At which pressure does NaZnHCl2 (Pmmm) have a mean nearest-neighbour distance of 2.26 Å? We accept a deviation of 0.01 Å. The calculations use PBE in Quantum ESPRESSO. Pick the setting from this list: 0, 5, 10, 15 and 20 GPa. Other values cannot be run.

We start at 0 GPa. The result is 2.34 Å. The value so far is too high. Since pressure usually brings the atoms closer together, we move to 10 GPa. It gives 2.21 Å. From the last two runs, a straight line points to about 6.2 GPa. We use 5 GPa, the nearest available setting. The result is 2.26 Å. That meets the target of 2.26 Å. No more runs are needed.